I used PBEsol in the unnamed plane-wave code to find which of 14 crystals of three elements reaches a longitudinal speed of sound of 3.5 km/s. The tolerance was 0.1 km/s, and each run covered one candidate.

Here is the mean nearest-neighbour distance of each candidate, taken from earlier calculations.

| candidate | mean nearest-neighbour distance (Å) |
|---|---|
| Mg2Sc6O (Fm-3m) | 2.4224 |
| Al5As3P2 (R3m) | 2.4030 |
| Al2PtMo (P4/mmm) | 2.6652 |
| TiWO4 (Imm2) | 1.8721 |
| Mg3ZnAg2 (P6_3/mmc) | 2.6818 |
| Ni2CuSn3 (R-3c) | 2.5301 |
| TaNb3P4 (R-3m) | 2.5052 |
| Cd2As3P (C2) | 2.4326 |
| YCdPd (P-62m) | 2.8401 |
| CdSn4Te5 (I4) | 3.0673 |
| HfNiGe (P6_3mc) | 2.4765 |
| BeGeN2 (I-42d) | 1.7908 |
| Si8GeSn (P1) | 2.3792 |
| BeAgN (P2_1/c) | 1.8292 |

For crystals of three elements, earlier results link the two properties in opposite directions. Those with a larger mean nearest-neighbour distance mostly have a lower longitudinal speed of sound. I picked candidates on that basis. Mg2Sc6O came first. Its longitudinal speed of sound is 6.4 km/s. That is too high. So the next candidate has a larger mean nearest-neighbour distance: CdSn4Te5, at 3.0673 Å. It gives 3.5 km/s. This is the one. The search among the crystals stops here.